For NiSb2 (Pnnm), the aim was to find the biaxial strain in the (001) plane at which the mean nearest-neighbour distance came to 2.599 Å, to within 0.003 Å. This was done by calculations with MACE-MPA-0, using MACE. Calculations could be performed at -2.4, -1.2, 0, +1.2 and +2.4 %, and at these settings alone.

The value obtained in the first run, at -2.4 %, was 2.519 Å. So far the result had been too low. It is known that stretching a crystal usually moves its atoms apart. The search therefore moved to -1.2 %, and this gave 2.542 Å. Since the last step had moved toward the target without reaching it, the search went on to 0 %. This gave 2.566 Å.

The last two runs, joined by a straight line, pointed to about +1.7 %. The next run was therefore made at +1.2 %, the nearest setting available, and gave 2.590 Å. The previous step had fallen short of the target while going in the right direction, so +2.4 % was taken next. It gave 2.598 Å. This result met the target of 2.599 Å within the tolerance, which ended the search after five runs.